Finding the strain along [010] under uniaxial stress that gives InAlN2 (Pna2_1) a chosen volume per atom

For InAlN2 (Pna2_1), a volume per atom of 13.05 Å³ is targeted, with a tolerance of 0.01 Å³. The strain along [010] under uniaxial stress is varied, and each setting is calculated with MACE-MPA-0 in MACE. The available runs cover the settings -1, 0, +1 and +2 %. No other setting can be run.

The initial setting is 0 %. It gives 12.99 Å³. The value obtained so far was too low. It is known that stretching a crystal usually gives it more volume. The next run therefore used +2 %, on the side this points to. It gave 13.10 Å³. A straight line through the last two runs reaches the target at about +1.1 %. The nearest available setting is +1 %, which gives 13.05 Å³. The target was 13.05 Å³, and this result lies within the tolerance. The search therefore ends.